Search over share of Ag replaced by Pt for a target density of Ag (fcc)

For Ag (fcc), the share of Ag replaced by Pt is varied until the density comes to 15.178 g/cm³ within 0.500 g/cm³. Method: rev-vdW-DF2, program: CP2K. The available settings are limited to 0, 25, 50, 75 and 100 %.

The search begins at 75 %, which gives 18.205 g/cm³.

Result too high. A second setting, 50 %, is tested to fix the direction. It gives 15.322 g/cm³. This meets the target of 15.178 g/cm³ within the tolerance. No further runs were made.